Using the unnamed code with HSE06, runs at several values of the thickness of a film with (311) faces are made until the ionisation energy of Li2O (antifluorite) is within 0.004 eV of 5.117 eV. Runs are available only at the following settings: 5.5, 9.7, 13.8 and 18 Å.

A first run at 5.5 Å yields 4.534 eV. A first run at the edge of the range gave too low a value. There is nothing further out to try, so the search moves inward to 9.7 Å, which yields 5.077 eV. Going the same way a bit further, the run at 13.8 Å gives 5.119 eV. That is within the tolerance, so the search ends here.